Which of 9 crystals of space group Amm2 that contain carbon has a density of 10.905 g/cm³, within 0.200 g/cm³? The density is calculated for one candidate at a time with SevenNet-0 in SevenNet.

We know the mean atomic mass of all candidates beforehand. It is given in the table.

```
candidate    mean atomic mass (u)
Nb3Ru2C2N3                   54.7
Al3B5C                       16.3
La2BC3                       54.1
Ti2Ta2NbVC6                  56.1
Nb4Cr4CN3                    52.8
La2B3C                       53.7
Ge15C                        68.8
V7WCN5                       44.5
Y2Re4SiGeC2                 104.7
```

The choice is guided by a trend seen in earlier results for crystals of space group Amm2 that contain carbon. In these, the density is mostly higher where the mean atomic mass is higher. Starting with V7WCN5, we obtain 7.358 g/cm³. The result falls short of the target. We therefore turn to Ge15C, whose mean atomic mass of 68.8 u is higher. Its value is 5.250 g/cm³. For Ge15C, the value moved the wrong way. So the mean atomic mass does not decide the matter alone. The search proceeds. The next candidate, Y2Re4SiGeC2, has a higher mean atomic mass of 104.7 u, since the last result was too low. It gives 10.887 g/cm³. The result falls within the tolerance around the target. This crystal is therefore the one looked for, found after three runs.